For AlB7N8 (Fmm2), the pressure is varied until the calculated effective electron mass equals 0.909 mₑ within 0.006 mₑ. All runs use PBE+D3(BJ) in CP2K 2026.2. The crystal structures used here had previously been relaxed with r2SCAN+D3(BJ). Only the following settings can be evaluated: 0, 0.5, 1 and 2 GPa.

The starting point is 0.5 GPa. The result there is 0.894 mₑ. With the value too low and only one run available, the correct direction is unknown. A run at 1 GPa gives 0.865 mₑ.

The previous change moved away from the target. A run on the other side, at 0 GPa, gives 0.926 mₑ. The search ends without a setting that satisfies the tolerance. Between the adjacent settings 0 GPa and 0.5 GPa the result crosses 0.909 mₑ, but neither value is close enough. Of the two, 0.5 GPa comes closest with 0.894 mₑ. Interpolating linearly, the target would be reached at about 0.27 GPa.